Using r2SCAN in GPAW, we search for the share of S replaced by Te that brings the lattice parameter a of GaS (single layer) to 3.847 Å, accepting any result within 0.020 Å. The calculations can be done at 0, 25, 50, 75 and 100 % and at no other settings.

Our first calculation was done at 25 %. It gives 3.734 Å. That is too low, and one run does not tell us which way to go, so we made a second run at 75 %. It gives 3.975 Å. Drawing a straight line through the last two results puts the target at roughly 48 %. The next run was therefore at 50 %, the nearest available setting, and gives 3.858 Å. This lies close enough to the target value of 3.847 Å, so no further runs are needed.